For ZrHfSe2S2 (single layer), the task is to tune the share of Se replaced by Te until the film height is 3.867 Å to within 0.006 Å. The calculations were done with PBEsol in GPAW. Keep in mind that runs are only possible at 0, 25, 50, 75 and 100 %, so the answer has to be one of those settings.

The first setting tried is 0 %, which gives 3.239 Å. Since the first run used an extreme setting and its value was too low, the search can only move one way from there. The next run, with 25 %, gave 3.536 Å. A straight line through the last two runs hits the target at about 53 %. The nearest setting available is 50 %, which gives 3.838 Å.

That moved the right way but not far enough, so the next run is further on, at 100 %. It gives 3.868 Å. Good enough, as it's inside the tolerance, and the search ends there. Interpolated between the runs, the setting for exactly 3.867 Å is about 98.3 %.